The aim is to identify, among 10 crystals of space group Cm, a crystal whose Debye temperature is 535.19 K to within 9.00 K. Candidates are calculated one after another with SevenNet-l3i5 using SevenNet 0.13.0. Values of mean nearest-neighbour distance from earlier calculations are available for all candidates and are shown here.

```
candidate    mean nearest-neighbour distance (Å)
ScAl2GaO6                                  1.892
Al2In3As3P2                                2.478
Hf5SN5O                                    2.200
Hf6Co3NiSi6                                2.451
Mg2TiSiO6                                  1.790
Al2GaBAs4                                  2.293
MgZn6CdO8                                  2.011
AgSi2P3                                    2.275
MgZn4HgO6                                  2.014
TaWMoAsP2                                  2.487
```

Among crystals of space group Cm, a larger mean nearest-neighbour distance has mostly gone with a lower Debye temperature in earlier results, and the search uses this as a guide.

For Hf5SN5O, the first crystal calculated, the Debye temperature is 344.27 K.

Since the result is below target, Mg2TiSiO6 is chosen for its smaller mean nearest-neighbour distance of 1.790 Å. It gives 582.29 K.

On a straight line through the last two points, the target corresponds to a mean nearest-neighbour distance of approximately 1.871 Å. The nearest remaining crystal, ScAl2GaO6 (1.892 Å), gives 487.25 K.

The search ended without a match. Taken together, the results so far and the search rule place the wanted crystal at a mean nearest-neighbour distance between 1.790 Å and 1.892 Å, but none of the untried candidates falls in that range. The closest result was that of Mg2TiSiO6, at 582.29 K.